The aim is to find the pressure at which MgSnO2 (P4mm) has a mean nearest-neighbour distance of 2.0656 Å to within 0.0010 Å, using PBE+D3 in SIESTA. Calculations can only be run at the following settings: 0, 2, 4 and 6 GPa.

The run at 4 GPa comes out at 2.0708 Å.

So far the result is too high, and pressure usually brings the atoms closer together. That points to 6 GPa, which gives 2.0654 Å.

Close enough to 2.0656 Å, so the search is complete.

For exactly 2.0656 Å, interpolation between the runs suggests about 5.93 GPa.